The task is to find the share of Br replaced by Cl at which the mean nearest-neighbour distance of BiBr3 (single layer) reaches 2.851 Å, within 0.008 Å. Calculations with LAK in VASP 6.6.1 answer this. Calculations are available only at 0, 16.7, 50, 83.3 and 100 %.

The starting point is 0 %. There the value is 2.911 Å.

A value that is too high came from the first run. That run used a setting at the end of the range. The remaining candidates all lie on one side. 16.7 % comes next. The result is 2.849 Å.

This is within the tolerance. The search ends here.